### Crystals that contain tin with a desired density

Among 10 crystals that contain tin, we seek one with a density of 4.625 g/cm³ ± 0.080 g/cm³, computing candidates in turn with PBE using VASP 6.6.1.

Each candidate's mean atomic mass is available beforehand:

| candidate | mean atomic mass (u) |
|---|---|
| RbAg2SnSe4 (I-42m) | 92 |
| Sn2SeS3 (P-3m1) | 69 |
| Sn3H (Cu3Au type) | 89 |
| Ag4Sn (Pm-3m) | 110 |
| Sn2Te3O (I4/mmm) | 106 |
| Sn2H3Br (P-4m2) | 53 |
| Sn2Te3Se (R-3m) | 117 |
| Ge2SnP2 (P4/mmm) | 65 |
| SnSe (P6_3/mmc) | 99 |
| Sn3P4 (P4/mmm) | 69 |

Earlier results for crystals that contain tin show that a higher mean atomic mass mostly goes with a higher density, which guides the choice.

First, Sn2Te3Se is calculated: 6.612 g/cm³. The value is too high. Ge2SnP2, with a lower mean atomic mass (65 u), gives 4.599 g/cm³. This crystal is the one sought, and the search ends.